A survey of point defects in crystals that contain nitrogen for a prescribed defect formation energy

The search covers 12 point defects in crystals that contain nitrogen, of which one with a defect formation energy of 7.402 eV, to within 0.300 eV, is required. Each candidate is calculated individually with PET-OMat-S in UPET 0.3.1.

The outward shift of the neighbours of each candidate is known from earlier calculations and is listed below.

| candidate | crystal structure | defect | mean outward shift of neighbours (Å) |
|---|---|---|---|
| Ga3AlN4 | P-43m | Ga vacancy, cell of 31 atoms | 0.19 |
| Ge3Sn3N8 | R3 | N vacancy (next to 3 Sn), cell of 27 atoms | -0.18 |
| GaN | wurtzite | Ga-on-N antisite, +0.75% biaxial strain in the (0001) plane, cell of 36 atoms | 0.30 |
| V2SiS2N2 | P-6m2 | S vacancy, cell of 27 atoms | 0.10 |
| Ti3CN2 | C2/m | Ti vacancy (site 3 of 4), cell of 35 atoms | 0.05 |
| NbN | WC type | N vacancy, cell of 35 atoms | 0.01 |
| YScInN3 | I4mm | N vacancy (next to 4 In, 1 Sc and 1 Y), cell of 29 atoms | 0.00 |
| Ta3CN2 | R32 | N vacancy, cell of 23 atoms | 0.02 |
| Sc2GaN3 | P3m1 | Sc vacancy (site 2 of 4), cell of 35 atoms | 0.32 |
| AlTlNi6N2 | P4/mmm | Al vacancy, cell of 39 atoms | 0.09 |
| ScCu2N2Cl | P-6m2 | Cl-on-N antisite, cell of 24 atoms | 0.28 |
| In2PN | P-4m2 | In vacancy, cell of 31 atoms | -0.17 |

For point defects in crystals that contain nitrogen, earlier results suggest that a larger outward shift of the neighbours usually accompanies a higher defect formation energy, and the candidates are chosen with this in mind.

The first calculation, for the N vacancy in Ge3Sn3N8, gives a defect formation energy of 0.304 eV. This result is too low, so a crystal with a larger outward shift of the neighbours is taken next: the Ga vacancy in Ga3AlN4, with an outward shift of the neighbours of 0.19 Å. It gives 7.237 eV. This crystal is therefore the one sought, and the search ends.